**Screening crystals that contain lithium for a given formation energy**

The aim is to find which of 11 crystals that contain lithium has a formation energy of -0.3301 eV/atom, within 0.0500 eV/atom. The formation energy is calculated with PBEsol in the unnamed code, one candidate at a time.

The following table summarizes the volume per atom of the candidates, as obtained in earlier calculations.

| candidate | structure | volume per atom (Å³) |
|---|---|---|
| Li3Ag3AsP | P3m1 | 16.28 |
| LiCrSO | P3m1 | 11.94 |
| Li2GeSe3 | Cm | 23.23 |
| LiMnSO | P3m1 | 11.03 |
| BaLi5 | P6/mmm | 28.10 |
| LiBS2 | I-42d | 14.47 |
| LiAl3Ag2Te6 | P31m | 26.11 |
| Li2VBiO6 | R3 | 11.03 |
| NaLi2Rh3O6 | C2/m | 9.84 |
| NaLi3AgBr2Cl3 | Imm2 | 19.97 |
| Li2YSbTeSe3 | Pm | 23.68 |

In earlier results for crystals that contain lithium, those with a larger volume per atom mostly had a higher formation energy. The search relies on this trend when choosing candidates. For the first candidate, LiBS2, the calculated formation energy is -0.8567 eV/atom. This is too low, so the next candidate should have a larger volume per atom: NaLi3AgBr2Cl3, with 19.97 Å³. It gives -1.4784 eV/atom. The calculation for NaLi3AgBr2Cl3 does not follow the expected trend and takes the result further from the target. This indicates that more than the volume per atom is involved, and the search carries on. Since the result is below the target, a crystal with a larger volume per atom is chosen next. This is BaLi5, whose volume per atom is 28.10 Å³, and its result is 0.0204 eV/atom. A linear estimate from the last two results suggests a volume per atom of roughly 26.20 Å³. The closest remaining candidate is LiAl3Ag2Te6 (26.11 Å³), which yields -0.3362 eV/atom. This is close enough to the target of -0.3301 eV/atom, and the search among the crystals ends here.